## A survey of crystals of three elements for a target longitudinal speed of sound

Calculations with UPET, using PET-OMat-S, are performed candidate by candidate in order to find which of 13 crystals of three elements has a longitudinal speed of sound of 5.78 km/s, within 0.30 km/s. From earlier work, the mean nearest-neighbour distance is available for each of the candidates, and is collected in the following table.

| candidate | mean nearest-neighbour distance (Å) |
|---|---|
| In3SbP2 (Pmm2) | 2.638 |
| Al5Ni3Cu2 (P4/mmm) | 2.511 |
| FeCo2Sn (Heusler) | 2.593 |
| MnCoSb6 (C2/m) | 2.564 |
| Al5B2N7 (R3m) | 1.754 |
| NbSiC2 (P6_3mc) | 1.970 |
| LuY2Cd3 (P-3m1) | 3.203 |
| Nb3Al7Ru2 (Fmmm) | 2.743 |
| NbAlC2 (R-3m) | 2.192 |
| AlBO3 (R-3c) | 1.500 |
| SrAg2Se2 (P-3m1) | 2.839 |
| NiPd5C2 (C2) | 2.001 |
| CoPd3Si4 (Pm) | 2.376 |

In earlier results for crystals of three elements, the mean nearest-neighbour distances and longitudinal speeds of sound have mostly moved in opposite directions, a larger mean nearest-neighbour distance usually meaning a lower longitudinal speed of sound. The selection follows this pattern.

1. The calculation for Al5B2N7, the first candidate, yields 10.38 km/s.
2. To lower the result, a candidate with a larger mean nearest-neighbour distance is needed, and In3SbP2 (2.638 Å) is calculated next, giving 4.09 km/s.
3. On a linear estimate from the last two results, the target corresponds to a mean nearest-neighbour distance of roughly 2.400 Å. The closest remaining candidate is CoPd3Si4, at 2.376 Å, which yields 5.71 km/s.

This is the crystal that was looked for, and no further candidates need be examined.